This search goes through 13 crystals of three elements for a transverse speed of sound of 1.60 km/s, within 0.10 km/s. PET-MAD-S 1.6 calculations in UPET 0.3.1 treat one candidate at a time. The table lists the known mean atomic mass for each candidate.

| candidate | mean atomic mass (u) |
|---|---|
| Cu5TeS4 (Cm) | 57.4 |
| TaNbC2 (P-6m2) | 74.5 |
| AlInP2 (P3m1) | 50.9 |
| Nb6InPb (Pm-3) | 109.9 |
| Mg3ZnSe4 (R-3m) | 56.8 |
| YSc4N5 (C2/m) | 33.9 |
| Al7AsP6 (Cm) | 32.1 |
| Al4P3N (R3m) | 26.9 |
| Ge2SeS (P4/mmm) | 64.1 |
| Zr4SiC3 (P6_3/mmc) | 53.6 |
| GaInBi2 (P3m1) | 150.6 |
| Ga2In3N5 (Imm2) | 55.4 |
| KGaF4 (I-4m2) | 30.8 |

Among crystals of three elements, a higher mean atomic mass has mostly gone with a lower transverse speed of sound in earlier results. The choice follows this trend. First: AlInP2. Result: 3.16 km/s. The last result is too high. A higher mean atomic mass points to Nb6InPb (109.9 u), which gives 2.32 km/s. Since the value is too high, GaInBi2 is tried next for its higher mean atomic mass of 150.6 u. It gives 1.58 km/s. This crystal meets the target of 1.60 km/s, and the search ends after three runs.